# Locating the share of Zn replaced by Mg that yields a desired electronic permittivity for Zn2TeSe (I-42d)

At which share of Zn replaced by Mg does the electronic permittivity of Zn2TeSe (I-42d) reach 7.5, within 0.1? We answer this with PBEsol calculations in the unnamed code. The accessible settings are restricted to 25, 50, 75 and 100 %.

We start at 75 % and obtain 5.9. Too low, but a single point leaves the direction open, so a second run follows at 25 %. It yields 7.5. No further adjustment is required, as this result meets the tolerance.